Which of 8 crystals of space group P6_3/m has a band gap of 1.7 eV, within 0.2 eV? To answer this, the band gap was calculated one candidate at a time using PBE in the unnamed plane-wave code. Earlier calculations provide the volume per atom of all the candidates, and these values are collected in the following table.

```
candidate,volume per atom (Å³)
Si3N4,10.6
Sr3GaN3,19.5
Ge3Sb4,34.6
Ga2P3H3O9,12.4
Ge3As4,27.8
Sn3N4,17.2
Fe2P3H3O9,13.0
Ge3N4,12.7
```

Previous results for crystals of space group P6_3/m reveal a tendency for a larger volume per atom to accompany a smaller band gap, and the candidates were chosen with this in mind.

The search begins with Ga2P3H3O9, for which the calculation gives 5.2 eV. As this is too high, a crystal with a larger volume per atom was needed, so Ge3As4 (volume per atom of 27.8 Å³) came next and gave 0.0 eV. The result is too low, which points to a smaller volume per atom. The next candidate is therefore Sn3N4, with a volume per atom of 17.2 Å³, and it gives 0.0 eV. The value is below the target, so the search moves to a candidate with a smaller volume per atom. This is Ge3N4, whose volume per atom is 12.7 Å³, and it gives 1.8 eV. As this falls within the allowed deviation from 1.7 eV, this crystal is the one that was sought, and the search stopped here.